# Reaching a set density in SrCaO2 (R-3m) by adjusting the strain along [0001] under uniaxial stress

For SrCaO2 (R-3m), the strain along [0001] under uniaxial stress is varied until the density reaches 4.254 g/cm³ within 0.006 g/cm³. Each run is a PBE calculation in the unnamed plane-wave code. Results are available for -2.4, -1.2, 0, +1.2 and +2.4 %, and nowhere in between.

Starting at 0 % gives a value of 4.203 g/cm³. So far the result is too low, and stretching a crystal usually lowers its density. This points to −2.4 % as the next setting. It gives 4.257 g/cm³. That result is close enough to 4.254 g/cm³, and the search stops after two runs. For exactly 4.254 g/cm³, interpolation between the runs gives a setting of about −2.27 %.